The target is a volume per atom of 29.347 Å³, within 0.700 Å³. The candidates are 10 crystals of space group Cm. They are calculated one after the other with r2SCAN+D3(BJ) in VASP. The mean atomic mass is known for every candidate. It is given below:

| candidate | mean atomic mass (u) |
|---|---|
| W4TeSe6S | 114.1 |
| GaB3P2N2 | 24.0 |
| BiSb3Te5Se | 129.1 |
| Ga2In2Se3S | 79.8 |
| Hf2SnSe4S2 | 95.1 |
| Ga4SeS3 | 56.8 |
| ZrMoS4 | 52.6 |
| NaHf2HO5 | 51.2 |
| In8Se5S3 | 88.1 |
| Ga2TeSe | 86.5 |

We rely on a trend seen in crystals of space group Cm. There, the volume per atom is mostly larger when the mean atomic mass is higher. The trend applies only to crystals of space group Cm.

We start with NaHf2HO5, which gives 12.377 Å³. Since the result is too low, the next choice is W4TeSe6S, with a higher mean atomic mass of 114.1 u. The calculation gives 20.837 Å³. Below target. We move to a higher mean atomic mass and calculate BiSb3Te5Se, at 129.1 u. This gives 32.501 Å³. The search ends without a match. The results so far and the search rule place the wanted mean atomic mass between 114.1 u and 129.1 u. None of the untried candidates falls in that range. The closest result was 32.501 Å³, for BiSb3Te5Se.